**Candidates for a target bulk modulus among crystals with the rock-salt structure that contain selenium**

Candidates: 11 crystals with the rock-salt structure that contain selenium. The bulk modulus of each is calculated in turn with r2SCAN in VASP 6.6.1 until one reaches 65.8 GPa within 2.0 GPa.

Formation energy for each candidate, from earlier calculations:

```
candidate  formation energy (eV/atom)
AlSe                           -0.445
EuSe                           -2.355
HgSe                           -0.102
CdSe                           -0.645
PdSe                           -0.257
SrSe                           -2.377
BaSe                           -2.390
MgSe                           -1.461
InSe                           -0.544
YSe                            -2.021
SnSe                           -0.412
```

For crystals with the rock-salt structure that contain selenium, earlier results show that those with a higher formation energy mostly have a higher bulk modulus. The next candidate is chosen on this basis.

The first candidate is BaSe, with a bulk modulus of 38.4 GPa.

The last value is too low. Moving to a higher formation energy, the next candidate is MgSe, with -1.461 eV/atom. It gives 67.1 GPa.

This is the crystal sought, and the search ends.